The band gap is to be 2.0 eV, within 0.2 eV, for one of 8 crystals of space group P3_121. Candidates are calculated singly with LDA, using CP2K.

The candidates and their volumes per atom, as found in earlier calculations, are given in the table.

| candidate | volume per atom (Å³) |
|---|---|
| SiSe2 | 24.0 |
| B2O3 | 8.6 |
| CO2 | 7.0 |
| TiO2 | 19.1 |
| CdSe | 23.6 |
| SiS2 | 20.2 |
| HgS | 20.0 |
| Se | 23.1 |

For crystals of space group P3_121, earlier results show the band gap is mostly smaller where the volume per atom is larger. That points the way.

First, TiO2: 3.4 eV. The result is too high, so a crystal with a larger volume per atom comes next: CdSe, with a volume per atom of 23.6 Å³. It gives 0.3 eV. From the last two results, a straight line places the target at about 21.1 Å³ in volume per atom. We take SiS2 (20.2 Å³) and obtain 2.0 eV. The result agrees with the target of 2.0 eV within the tolerance, so this is the crystal sought.